**Mean nearest-neighbour distance of YGaN2 (P3m1) as a function of biaxial strain in the (11-20) plane**

For YGaN2 (P3m1), the mean nearest-neighbour distance is to be brought to 2.012 Å, within 0.001 Å, by choice of biaxial strain in the (11-20) plane. Each run is a calculation with PBEsol in Quantum ESPRESSO. Admissible settings: -2.25, -1.5, -0.75 and 0 %. No intermediate values can be computed.

A first calculation at -1.5 % returns 2.005 Å. The last result is too low, and stretching a crystal usually moves its atoms apart. Accordingly, 0 % is tried next. It yields 2.020 Å. From the last two runs, a straight line puts the target near -0.80 %. Taking the closest setting, -0.75 %, gives 2.012 Å. This meets the target 2.012 Å within the tolerance. The search ends, having taken three runs.